Density of MgZnO2 (R-3m) as a function of biaxial strain in the (0001) plane

The task is to locate the biaxial strain in the (0001) plane for which the density of MgZnO2 (R-3m) equals 5.117 g/cm³, with a tolerance of 0.009 g/cm³. All runs use CHGNet 0.3.0 in the chgnet package. Runs can be carried out at -1, 0, +1 and +2 %, and at no other settings.

The first run, at +1 %, gives 5.051 g/cm³.

Given that stretching a crystal usually lowers its density, and that the present value is too low, the setting 0 % follows. Its result is 5.111 g/cm³. With this value inside the tolerance, no further runs are needed.